## Screening crystals of space group Pm that contain germanium for a target transverse speed of sound

The task is to find, among 11 crystals of space group Pm that contain germanium, one with a transverse speed of sound of 1.72 km/s, within 0.07 km/s. Candidates are calculated one after another with PET-OMat-S in UPET.

The mean nearest-neighbour distance of each candidate is known from earlier calculations and is listed in the table below.

```
candidate,mean nearest-neighbour distance (Å)
Ni2Ru2SiGe3,2.3995
Ni3PdSiGe3,2.3761
NiPtSiGe,2.4011
Pd3Pt3SiGe2,2.4869
Ti4Ni4PtSi2Ge,2.4204
Pt8Si3Ge,2.4258
PdIr3Ge4,2.4971
Ni2Ru2Si3Ge,2.3735
Co3PdSi3Ge,2.3189
ZrNiPt2Ge4,2.5127
CoNi2Si2Ge,2.3506
```

For crystals of space group Pm that contain germanium, earlier results suggest that the transverse speed of sound is mostly lower where the mean nearest-neighbour distance is larger. We use this as a guide.

The first candidate is Ni2Ru2SiGe3, and its transverse speed of sound comes out as 2.73 km/s. The result lies above the target, so we pick Pd3Pt3SiGe2, whose mean nearest-neighbour distance of 2.4869 Å is larger. Its result is 1.73 km/s. The result is within the tolerance, so this is the crystal we were looking for.